**Screening crystals of space group I-4 for a target elastic constant C33**

Which of 11 crystals of space group I-4 has an elastic constant C33 of 62 GPa, to within 7 GPa? I answer it with MACE-MPA-0 in MACE, one candidate after another. The table below lists the formation energy of each candidate from earlier calculations.

| candidate | formation energy (eV/atom) |
|---|---|
| AgSnBO4 | -1.5826 |
| LiAgB2O4 | -1.9296 |
| HfGe2SnO8 | -2.2260 |
| YTaSi2O8 | -3.0500 |
| Ga5Sb4As | -0.1861 |
| Si9Ge | 0.0039 |
| Sc2AlGaN4 | -1.2406 |
| AlAgSiS4 | -0.7084 |
| MgZn4S5 | -0.9323 |
| Al5SbP4 | -0.5132 |
| Zr2HfSnSe8 | -0.8998 |

For crystals of space group I-4, earlier results show the elastic constant C33 mostly falling as the formation energy rises. I use this to pick the next candidate. Zr2HfSnSe8 goes first, at 91 GPa. Since the result lies above the target, I pick AlAgSiS4, whose formation energy is higher at -0.7084 eV/atom. It gives 60 GPa. It falls within the tolerance, so this crystal is the one, found after two runs.